This experiment searches 8 films that contain oxygen for an ionisation energy of 5.666 eV, with a tolerance of 0.100 eV. The ionisation energy of each candidate is obtained separately with RPBE in VASP. The crystal structures had been relaxed beforehand with PBE. For each candidate, the band gap is already available from previous calculations, as follows.

| candidate | crystal structure | film | band gap (eV) |
|---|---|---|---|
| In2O3(0001) | – | 10 Å, In at the surface | 1.43 |
| ZnO(110) | zinc blende | 4.9 Å | 1.54 |
| HfO2(100) | P4_2/nmc | 9.0 Å | 3.07 |
| BiAsO4(001) | I4_1/a | 11.9 Å | 2.45 |
| SiGeO4(100) | C2 | 4.2 Å | 4.19 |
| SiO2(110) | rutile | 6.0 Å | 4.01 |
| CuBiSeO(100) | P4/nmm | 7.9 Å | 0.53 |
| HfSiO4(110) | F-43m | 8.7 Å | 0.65 |

Within films that contain oxygen, the band gap and the ionisation energy have so far tended to rise together, those with a larger band gap mostly having a higher ionisation energy. This informs the selection.

SiGeO4(100) is calculated first, giving an ionisation energy of 8.029 eV. This is too high, so a crystal with a smaller band gap is taken next: ZnO(110), with 1.54 eV. It gives 5.697 eV. The crystal sought has thus been found, and the search is complete.